# Setting the biaxial strain in the (010) plane to reach a target mean nearest-neighbour distance in AlGa4In3As8 (Pm)

At which biaxial strain in the (010) plane does the mean nearest-neighbour distance of AlGa4In3As8 (Pm) come to 2.45 Å, within 0.01 Å? We answered this with LDA calculations in CP2K. Only -1, 0, +1 and +2 % are available as settings for the runs.

At 0 %, the result is 2.47 Å.

The current result is too high. Because stretching a crystal usually moves its atoms apart, the search moved to −1 %, which gave 2.45 Å. The target was 2.45 Å, and this result is within the tolerance. The search ended after two runs.